Tuning the minimum direct gap of SiGe5N8 (Pm) through the biaxial strain in the (001) plane

Aim: find the biaxial strain in the (001) plane at which SiGe5N8 (Pm) has a minimum direct gap of 2.823 eV, within 0.010 eV, using r2SCAN in VASP. Calculations can be done at -0.8, 0, +0.8 and +1.6 % and at no other settings.

The search starts at 0 %, which gives 3.015 eV. That is too high, and one run does not show which way to go, so a second run follows at +1.6 %: 2.828 eV. The target, 2.823 eV, is reached within tolerance, so the search ends here after two runs.